To determine the strain along [111] under uniaxial stress at which BN (zinc blende) attains a uniaxial stress of -12.92 GPa, within 3.00 GPa, a series of GFN1-xTB calculations was carried out in tblite. Only the settings -3, -1.5, +1.5 and +3 % can be examined, as the runs are restricted to these values.

At +3 %, the initial run yields 26.21 GPa.

It is known that more stretching needs more tensile stress. As the result so far was too high, the search continued with +1.5 %, yielding 13.68 GPa.

According to a linear estimate from the last two runs, the target lies near -1.7 %. At -1.5 %, the nearest setting available, the calculation yields -14.76 GPa.

This is close enough to the target of -12.92 GPa, and the search ended after three runs.